**Finding the share of Ti replaced by Nb that gives TiB2 (P6/mmm) a chosen bulk modulus**

Our question concerns TiB2 (P6/mmm): which share of Ti replaced by Nb yields a bulk modulus of 273.69 GPa within 3.00 GPa? We proceed by running PBEsol calculations in VASP. Since calculations could be done at 0, 33.3, 66.7 and 100 % only, the question must be answered among these values.

A first calculation at 0 % yields 265.33 GPa.

The first run used a setting at the end of the available range, and its result was too low. Only settings on one side therefore remain, and the next to try is 66.7 %, which gives 292.44 GPa.

From a straight line through the two latest points, the target should lie at roughly 21 %. A run at 33.3 %, the nearest setting to this, yields 278.91 GPa.

The target of 273.69 GPa lies between the results for 0 % and 33.3 %, which are neighbouring settings, but neither result is within the tolerance. The closer of the two is 33.3 %, at 278.91 GPa. A straight line between them would reach the target at about 20 %.